Calculations with LDA in VASP were used to determine the biaxial strain in the (001) plane for which VAsO5 (P-1) reaches a minimum direct gap of 1.259 eV, within 0.006 eV. All structures were relaxed with PBE+D3(BJ) before these calculations. Calculations are available only at 0, +1, +2 and +3 %, so the answer is limited to these settings.

Starting at 0 %, we obtain 1.337 eV. With the first run at an extreme setting giving too high a value, there was only one way to go, and +2 % was run next, giving 1.262 eV. This lies within the tolerance around the target of 1.259 eV, so the search ends after two runs.